For Sc3AlInN5 (Imm2), the aim is a lattice parameter c of 16.40 Å, within 0.05 Å. The question is what share of Sc replaced by Y gets there, and PBEsol calculations in VASP answer it. The calculations can only be run at a fixed set of settings: 0, 33.3, 66.7 and 100 %.

A first calculation is made at 33.3 %. It returns 15.97 Å.
Since the result falls short and one run cannot tell the direction, another run at 100 % is made. The result is 16.53 Å.
With the target somewhere between the runs at 33.3 % and 100 %, a calculation at 66.7 % follows and yields 16.29 Å.
No available setting hits the target. Between the neighbouring settings 66.7 % and 100 %, the results bracket 16.40 Å without either being close enough. Of the pair, 66.7 % comes nearest, at 16.29 Å. Drawing a straight line between the two results suggests the target would be met at about 82 %.